We look for a crystal with a bulk modulus of 260.86 GPa, within 7.00 GPa, among 14 crystals of two elements, calculating one candidate after another with PBEsol in Quantum ESPRESSO. For each candidate, the volume per atom has already been calculated. Those values are as follows.

| candidate | volume per atom (Å³) |
|---|---|
| PdRu3 (Cu3Au type) | 13.605 |
| Ni3Ge (Cu3Au type) | 10.931 |
| HfO2 (P2_1/c) | 11.415 |
| ScRh (CsCl type) | 16.149 |
| CdAu (CsCl type) | 18.282 |
| Ta2C (CdI2 type) | 13.597 |
| CoBi (NiAs type) | 18.120 |
| Mg2C (antifluorite) | 13.273 |
| TiCo3 (Cu3Au type) | 11.199 |
| Nb3Sb (Pm-3n) | 17.949 |
| Au3Pb (Cu3Au type) | 19.496 |
| SiC (rock salt) | 8.213 |
| CsH (CsCl type) | 25.790 |
| AuPt (P4/mmm) | 15.942 |

Looking at earlier results for crystals of two elements, a larger volume per atom generally comes with a lower bulk modulus. This trend, limited to crystals of two elements, shapes the search. We start with CsH, which gives 14.69 GPa. That is too low, so the next candidate should have a smaller volume per atom: HfO2, with 11.415 Å³. It gives 198.98 GPa. The result falls short, pointing to a crystal with a smaller volume per atom. We take Ni3Ge, at 10.931 Å³, and obtain 220.66 GPa. Since the value is below the target, a crystal with a smaller volume per atom comes next. SiC, whose volume per atom is 8.213 Å³, yields 259.09 GPa. This crystal is the one the search set out to find.